Candidates from a set of 15 films with (001) faces are calculated in turn, with PBE+D3(BJ) in CP2K, until one has an electron affinity within 0.20 eV of 4.47 eV. Relaxation of the structures was done separately, with PBEsol, before the present calculations. Earlier calculations give the band gap for every candidate. The values are as follows.

| candidate | crystal structure | film | band gap (eV) |
|---|---|---|---|
| SrH2(001) | – | 14 Å, H at the surface | 3.0 |
| Ge2SnO6(001) | C2/c | 8.0 Å | 1.0 |
| Sr4H7Br(001) | – | 14 Å, Br at the surface | 3.3 |
| Cd2P3I(001) | C2/c | 3.7 Å | 1.3 |
| Ge3Sn(001) | C2/m | 7.2 Å, H-capped | 1.1 |
| Sr4H7Cl(001) | – | 14 Å, Cl at the surface | 3.3 |
| GeSnO4(001) | P-42_1m | 6.1 Å | 1.4 |
| Al2O3(001) | C2/m | 21.9 Å | 2.9 |
| Mg3Zn2O5(001) | Immm | 15.0 Å | 1.4 |
| Sn(001) | diamond | 16.4 Å, H-capped | 0.3 |
| KSbO2(001) | C2/c | 11.5 Å | 1.8 |
| SiGeO4(001) | P2_1 | 21.1 Å | 2.9 |
| Sr4H7F(001) | – | 14 Å, F at the surface | 3.1 |
| LuGaO3(001) | C2/m | 6.0 Å | 2.0 |
| LiAgF4(001) | P2_1/c | 8.1 Å | 1.2 |

For films with (001) faces, earlier results indicate that the electron affinity is mostly smaller where the band gap is larger. This serves as a guide.

1. Starting with LiAgF4(001), the result is 7.86 eV.
2. The result exceeds the target. The next candidate should have a larger band gap, and SrH2(001), at 3.0 eV, is chosen. It yields 1.18 eV.
3. A straight line through the two most recent points reaches the target at a band gap of roughly 2.1 eV. The nearest candidate left is LuGaO3(001), at 2.0 eV, and its result is 4.39 eV.

The search is complete. This crystal is the one that was looked for.